### Search for a given Fermi velocity in crystals with the fluorite structure

Question: which of 12 crystals with the fluorite structure has a Fermi velocity of 1.8 ×10⁵ m/s, within 0.2 ×10⁵ m/s? The Fermi velocity is calculated with WC in FLEUR, one candidate at a time. The geometries used here were relaxed with r2SCAN beforehand. Known mean atomic mass of the candidates:

| candidate | mean atomic mass (u) |
|---|---|
| RhSn2 | 113 |
| PdSi2 | 54 |
| LuH2 | 59 |
| LaH2 | 47 |
| IrO2 | 75 |
| ScH2 | 16 |
| PdSn2 | 115 |
| CoGe2 | 68 |
| YH2 | 30 |
| CoSi2 | 38 |
| FeSi2 | 37 |
| TiH2 | 17 |

Since a higher mean atomic mass has mostly meant a higher Fermi velocity for crystals with the fluorite structure in earlier results, the next candidate is picked by its mean atomic mass.

The first candidate, PdSn2, gives 9.5 ×10⁵ m/s.

The result is too high. Next comes TiH2, whose mean atomic mass is lower (17 u). It gives 1.9 ×10⁵ m/s.

With this result the search has found its crystal, after two runs.